Which of the crystals of three elements has the wanted maximum zone-centre phonon frequency without LO shift?

Among 11 crystals of three elements, I look for one with a maximum zone-centre phonon frequency without LO shift of 309.5 cm⁻¹, allowing 20.0 cm⁻¹ either way. Each candidate is calculated separately with PET-MAD-S 1.6 in UPET 0.3.1. As a guide, here is the known mean atomic mass of each candidate.

```
candidate         mean atomic mass (u)
BaHgTe2 (R-3m)                  148.28
Nb6BiSb (Pm-3)                  111.02
Zn5Te4Se (R3m)                   91.63
LuRuB (P-62m)                    95.62
TiTaSi2 (Pmm2)                   71.25
LiIn2Cu3 (P-3m1)                 71.20
Zn5Cd3S8 (P3m1)                  57.54
GaAlAs2 (P-4m2)                  61.64
TaNbC2 (R-3m)                    74.47
WSiC2 (P-4m2)                    58.99
AlMo6Sn (Pm-3)                   90.17
```

Within crystals of three elements, the earlier data show that a higher mean atomic mass usually means a lower maximum zone-centre phonon frequency without LO shift. This guides which crystal I look at next.

First I calculate Zn5Cd3S8, which gives 348.4 cm⁻¹.

To bring the value down, I go to a crystal with a higher mean atomic mass: GaAlAs2 (61.64 u). It gives 366.7 cm⁻¹.

With GaAlAs2 the value moved the wrong way, which shows that the mean atomic mass is not the only thing that matters. The search goes on. Since the value is too high, I choose a crystal with a higher mean atomic mass, namely LiIn2Cu3 at 71.20 u. Its result is 314.4 cm⁻¹.

This candidate is the one I wanted, found after three runs.